## Biaxial strain in the (0001) plane as a control on the density of states near the Fermi level of WPb2 (P6_222)

Using PBE in CP2K, we searched for the biaxial strain in the (0001) plane giving a density of states near the Fermi level of 0.60 states/eV per atom for WPb2 (P6_222), to within 0.01 states/eV per atom. All structures had first been relaxed with PBEsol. Runs were possible only at -2, -1, 0, +1 and +2 %.

Starting at 0 %, we obtained 0.56 states/eV per atom. As the value was too low and the direction unclear, we made a second run at -1 %. The result was 0.52 states/eV per atom. A linear estimate from the last two runs put the target near +1.0 %, so we ran at +1 %, the closest setting available. It gave 0.60 states/eV per atom. The value was within the tolerance, which ended the search.